### Adjusting the biaxial strain in the (0001) plane to obtain the required band gap in SiSn (P-6m2)

This section determines, by MS2 calculations in GPAW, the biaxial strain in the (0001) plane that brings the band gap of SiSn (P-6m2) to 0.240 eV with a tolerance of 0.020 eV. Calculations can be run only at the following settings: 0, +0.75, +1.5 and +2.25 %.

The search begins at 0 %, where the value is 0.555 eV. The first run was made at one end of the range of settings, and its value came out too high. Only settings on one side of it therefore remain, so +1.5 % was run next, giving 0.351 eV. On a linear estimate from the two most recent runs, the target lies near +2.32 %. A run at +2.25 %, the nearest available setting, gives 0.250 eV. This falls within tolerance, so the search is complete after three runs.